Finding the share of Al replaced by Si that gives Al5CoNi4 (Cmmm) a target density of states near the Fermi level

For Al5CoNi4 (Cmmm) we ask which share of Al replaced by Si gives a density of states near the Fermi level of 0.50 states/eV per atom within 0.01 states/eV per atom. The answer comes from a series of PBEsol calculations carried out in VASP 6.6.1. Our choice is restricted to 0, 40, 60, 80 and 100 %, because these are the only settings at which a run can be done.

We start at 80 % and obtain 0.37 states/eV per atom. Too low. With only one point we do not yet know which way to move, so we run at 60 % and get 0.39 states/eV per atom. Right direction, not yet far enough. Going on to 0 % gives 0.49 states/eV per atom. Since this lies within the tolerance, we stop here.